At which strain along [001] under uniaxial stress does the band gap of AlIn3Cu4O8 (P2/m) reach 0.93 eV, within 0.01 eV? r2SCAN calculations in VASP 6.6.1 answer this. Runs are possible at -1, -0.5, 0, +0.5 and +1 %, and at no other setting.

The first run, at 0 %, gives 0.89 eV. This falls short of the target, and one point cannot tell the direction. A second run at +1 % gives 0.84 eV. A straight line through the last two runs reaches the target at about -0.80 %. The nearest available setting, -1 %, gives 0.94 eV. That is close enough to the target 0.93 eV, and the search ends. It takes three runs in total.